Search among crystals that contain gallium for a given formation energy

This entry records a search among 10 crystals that contain gallium for one with a formation energy of −0.595 eV/atom, to within 0.040 eV/atom. Candidates are calculated one after another using PBE in the unnamed code. As a guide, the mean atomic mass of each candidate is tabulated below.

```
candidate	structure	mean atomic mass (u)
Ga4Ag3	Amm2	86
Ga2SbP	F-43m	73
ZrGa2WO8	Amm2	45
Ga3Au	Amm2	102
Al2GaInN4	P3m1	37
Al2GaP3	Imm2	36
Al3GaIn2P6	Cm	47
GaInN2	R-3m	53
Mn3Ga2InNi6	P-3m1	64
YAlGaN3	Cc	38
```

Previous results for crystals that contain gallium point to a common tendency, namely that a higher mean atomic mass mostly accompanies a higher formation energy. This informs the choice.

1. For Ga4Ag3, the first candidate, the calculation gave 0.025 eV/atom.
2. Too high. Following the rule of thumb, Mn3Ga2InNi6 was chosen next for its lower mean atomic mass of 64 u, and it gave −0.212 eV/atom.
3. The result exceeds the target. The next candidate is therefore GaInN2, whose mean atomic mass is lower at 53 u. Its result was 0.240 eV/atom.
4. For GaInN2, the result moved in the wrong direction. This shows that the mean atomic mass is not all that matters. The search continues with the remaining candidates. As the value is too high, the search moved to a lower mean atomic mass, choosing Al2GaP3 (36 u). The calculation gave −0.567 eV/atom.

The result matches the target of −0.595 eV/atom, so this is the crystal that was looked for. The search took four runs.